Search over biaxial strain in the (111) plane for the density of Mg3CdO4 (Pm-3m)

Calculations with PBE in GPAW were used to find the biaxial strain in the (111) plane at which the density of Mg3CdO4 (Pm-3m) came to 4.831 g/cm³, to within 0.007 g/cm³. Runs were available for -1.5, -1, -0.5 and 0 %, and only for these.

The search began at 0 %, which gave 4.742 g/cm³.
-0.5 % was run next and gave 4.776 g/cm³. It lay on the side indicated by physics, since stretching a crystal usually lowers its density and the value so far had been too low.
From the last two runs, a linear estimate placed the target near -1.31 %. Since -1.5 % was the closest available setting, it was used, giving 4.846 g/cm³.
The target lay between the results at -1.5 % and -0.5 %, so -1 %, between them, was run next. It gave 4.811 g/cm³.
The search ended without a setting within the tolerance. Settings -1.5 % and -1 %, which were neighbours, gave results on either side of 4.831 g/cm³. -1.5 % came closest with 4.846 g/cm³. Linear interpolation between them placed the target at about -1.29 %.